In this example we wanted to know at which biaxial strain in the (001) plane the minimum direct gap of MgZnS2 (P-4m2) reached 2.648 eV, within 0.003 eV. We answered this with PBEsol calculations in SIESTA. We could only run calculations at -0.75, 0, +0.75 and +1.5 %, so we limited the search to these settings.

Our first run was at 0 %. It gave 2.640 eV. That was too low. To learn which way the value changed, we ran a second calculation at -0.75 %, which gave 2.647 eV. This was within the tolerance, so the search stopped here.